**Which pressure gives Lu4Ti3O12 (R-3) the volume per atom I wanted**

Here the goal is a volume per atom of 10.865 Å³ for Lu4Ti3O12 (R-3), to within 0.040 Å³, by adjusting the pressure. I did the calculations with r2SCAN in VASP. For this I'm restricted to runs at 0, 4, 8 and 16 GPa.

I started at 0 GPa and got 11.136 Å³. So far the value is too high. We know that pressure lowers the volume per atom, so the next setting I tried was 4 GPa. It gave 10.879 Å³. That meets the target within the tolerance, after two runs.